### AlN (wurtzite): reaching a target volume per atom by varying the uniaxial strain along z

For AlN (wurtzite), we look for the uniaxial strain along z that brings the volume per atom to 9.90 Å³, allowing a tolerance of 0.02 Å³. Each run is an LDA calculation in the unnamed code. Keep in mind that runs are possible at -3, -2.4, -1.8, -1.2, -0.6 and 0 % and at no other settings.

We begin at 0 %, which gives 10.21 Å³. The result is too high. Physics helps with the next choice here: stretching a crystal usually gives it more volume. Following this, we move to -0.6 %, which gives 10.15 Å³. Fitting a straight line to the last two points, we expect the target at roughly -3.10 %. The closest available choice, -3 %, yields 9.90 Å³. With this, the target of 9.90 Å³ is met within the tolerance, and we stop.